## Finding a target effective electron mass among crystals of four elements

The aim was to find, among 9 crystals of four elements, one whose effective electron mass is 0.74 mₑ to within 0.04 mₑ. I used r2SCAN+rVV10 in the unnamed code and calculated one candidate at a time. All calculations start from structures that I relaxed earlier with rVV10. The following table shows, for every candidate, the band gap known from earlier calculations.

<table>
<tr><th>candidate</th><th>structure</th><th>band gap (eV)</th></tr>
<tr><td>Ge3SnSe2S2</td><td>Pm</td><td>1.254</td></tr>
<tr><td>WMo3Te6Se2</td><td>Imm2</td><td>0.760</td></tr>
<tr><td>GeSnBi4Te8</td><td>C2/m</td><td>0.635</td></tr>
<tr><td>MnFeH4O4</td><td>P2/m</td><td>0.520</td></tr>
<tr><td>LiCoH4O4</td><td>P-1</td><td>1.953</td></tr>
<tr><td>VMnP2S6</td><td>C2</td><td>1.403</td></tr>
<tr><td>Ge6Sn2Te3Se5</td><td>Pm</td><td>0.699</td></tr>
<tr><td>NiCuH4O4</td><td>P-1</td><td>1.195</td></tr>
<tr><td>GeBi2Te2S2</td><td>R3m</td><td>0.635</td></tr>
</table>

For crystals of four elements, earlier results indicate that a larger band gap mostly goes with a larger effective electron mass, and I chose the candidates with this in mind. The first candidate is Ge6Sn2Te3Se5, and its effective electron mass comes out as 0.30 mₑ. Too low, so I looked for a larger band gap and took NiCuH4O4 (1.195 eV). The result is 2.17 mₑ. The linear estimate from the last two results is a band gap of about 0.816 eV. Among the remaining crystals, WMo3Te6Se2 with 0.760 eV is nearest, and its result is 0.76 mₑ. This crystal is the one I was looking for.